For Cu2AgAu3Sn2 (Pm), the aim is an in-plane stress of -1.587 GPa, within 0.200 GPa. The question is what biaxial strain in the (001) plane gets there, and PET-MAD-S 1.6 calculations in UPET 0.3.1 answer it. The search is confined to -3, -1.5, +1.5 and +3 %, as these are the only settings at which runs can be made.

At +1.5 %, the starting point, the result is 1.040 GPa. It is well established that more stretching needs more tensile stress. Given that the current value is too high, -3 % is the natural next choice, and it yields -3.002 GPa. A straight line through the last two runs reaches the target at about -1.4 %. The nearest available setting is -1.5 %, which gives -1.508 GPa. Close enough: the search is complete.